We want to find the pressure at which Au4C3 (R-3m) has a mean nearest-neighbour distance of 2.115 Å, give or take 0.001 Å. To find it, we run PBE calculations in SIESTA. The available settings are limited to 0, 2.5, 5 and 7.5 GPa.

The first calculation is done at 7.5 GPa. It comes out at 2.099 Å. Our current value is too low, and pressure usually brings the atoms closer together. The search therefore moves to 5 GPa, which gives 2.107 Å. From a straight line through the previous two runs, the estimate is about 2.5 GPa. The next run is at 2.5 GPa, as near to it as we can get, giving 2.115 Å. That is within the tolerance, so the search ends here.